This example asks at which strain along [110] under uniaxial stress the band gap of MgAl2O4 (spinel) equals 8.381 eV, to within 0.005 eV. We answer it by calculations in the unnamed plane-wave code with HISS. These calculations start from structures that had been relaxed with r2SCAN, not with the method used for the values themselves. Calculations are available only at the following settings: -1, 0, +1 and +2 %.

Our starting point is +2 %, which gives 8.187 eV. Since the first run already sat at one end of the range of settings and its value was too low, the remaining candidates all lie on one side of it. Of these, +1 % comes next, and it gives 8.277 eV.

A straight line through the last two runs reaches the target at about −0.2 %. The nearest available setting is 0 %, which gives 8.366 eV. The direction was right, but the step was too small. A run further on, at −1 %, gives 8.379 eV. This lies close enough to the target, and we stop here.